Adjusting pressure to reach a target volume per atom for HfN (rock salt)

I want the pressure that brings the volume per atom of HfN (rock salt) to 9.38 Å³, within 0.10 Å³, and I find it through PBE calculations in the unnamed plane-wave code. Runs are possible at -2, -1, 0, 3, 7, 15, 30, 50, 75 and 100 GPa, and at no settings outside this list.

Starting at 50 GPa, I get 10.21 Å³. So far the result has been too high. Pressure lowers the volume per atom, which is why I chose 75 GPa for the next run. The result was 9.72 Å³.

The straight line through the last two results crosses the target at about 92.3 GPa. At the nearest setting, 100 GPa, I get 9.32 Å³. The value is within the tolerance, which completes the search in three runs.

Below is the full list of runs described above, from first to last.

<table>
<tr><th>pressure (GPa)</th><th>volume per atom (Å³)</th></tr>
<tr><td>50</td><td>10.21</td></tr>
<tr><td>75</td><td>9.72</td></tr>
<tr><td>100</td><td>9.32</td></tr>
</table>